At which strain along [110] under uniaxial stress does ScInN2 (P4/mmm) have a transverse strain of −0.269 %, to within 0.030 %? We address this with PET-MAD-S 1.6 calculations in UPET. Calculations could be carried out at -1, -0.5, +0.5 and +1 % and at no other settings.

The first run, at −1 %, gives 0.283 %.

The value obtained so far is too high. Since a crystal that is stretched in one direction usually shrinks across it, the search moves to +0.5 %. This run gives −0.139 %.

By a linear estimate, the target lies at roughly +0.96 %. The run is made at +1 %, the nearest available setting. It returns −0.272 %.

The result is within the tolerance. No further runs are needed.